We look for the biaxial strain in the (100) plane that brings the density of Al5AgWMo (P4/mmm) to 7.26 g/cm³ within 0.01 g/cm³, calculating with LDA in VASP. We can perform runs at 0, +1.2, +2.4 and +3.6 %, but at no other settings.

Starting at +2.4 %, the result is 7.09 g/cm³.
The value so far is too low. Since stretching a crystal usually lowers its density, the next run moves to +1.2 %, which gives 7.17 g/cm³.
A straight line through the last two runs reaches the target at about −0.1 %. The nearest available setting is 0 %, which gives 7.26 g/cm³.
With this the target of 7.26 g/cm³ is met within the tolerance, and the search is complete.